# Screening crystals of two elements by mean nearest-neighbour distance

This exercise looks for a mean nearest-neighbour distance of 1.8895 Å, within 0.0200 Å, among 11 crystals of two elements. Candidates are run one after the other with GFN1-xTB in tblite.

For guidance we use the mean atomic mass, which is known for all candidates:

| candidate | structure | mean atomic mass (u) |
|---|---|---|
| GeC | NiAs type | 42.32 |
| Ge3Sn | P6_3mc | 84.15 |
| V2N | rutile | 38.63 |
| Si3Sn | Pmn2_1 | 50.74 |
| CuCl2 | fluorite | 44.82 |
| SiGe4 | I-4m2 | 63.72 |
| Ge3Sn | P3m1 | 84.15 |
| Si3Ge | P3 | 39.22 |
| SiGe7 | I-42m | 67.06 |
| AlRu7 | Fm-3m | 91.81 |
| SiGe | P-3m1 | 50.36 |

For crystals of two elements, earlier results link a higher mean atomic mass to a larger mean nearest-neighbour distance in most cases. The choice of candidates follows this rule. First we calculate Si3Sn: the mean nearest-neighbour distance is 2.4317 Å. We need a lower value and therefore a lower mean atomic mass. The next candidate, V2N (38.63 u), yields 1.8929 Å. This crystal meets the target of 1.8895 Å, and the search stops here.